It was to be determined which of 8 films with (010) faces has a surface energy of 0.379 J/m² within 0.020 J/m². Candidates were calculated one after the other using SIESTA at the RPBE level. Values of mean nearest-neighbour distance from earlier calculations are collected below for all candidates.

```
candidate        crystal structure    film  mean nearest-neighbour distance (Å)
NiCu4Ag(010)                    Cm   5.5 Å                                2.563
PtOsO4(010)                   Cmmm   9.7 Å                                1.991
GaIn2Sb2As(010)               Imm2   6.7 Å                                2.755
Ta2O5(010)                    Cmmm  19.7 Å                                1.951
CuAuSn8(010)                  C222  11.8 Å                                2.839
Ga3SbP2(010)                  Imm2  12.2 Å                                2.466
HfWO4(010)                    Cmmm  10.5 Å                                2.011
In3AsP2(010)                  Imm2  12.8 Å                                2.620
```

The selection is guided by earlier results for films with (010) faces, in which a larger mean nearest-neighbour distance mostly went with a lower surface energy.

The first candidate was In3AsP2(010), for which a surface energy of 0.503 J/m² was obtained. Since the last result was too high, a candidate with a larger mean nearest-neighbour distance was taken. For GaIn2Sb2As(010) (2.755 Å), 0.376 J/m² was obtained. This crystal meets the tolerance and is recorded as the result of the search, which required two runs.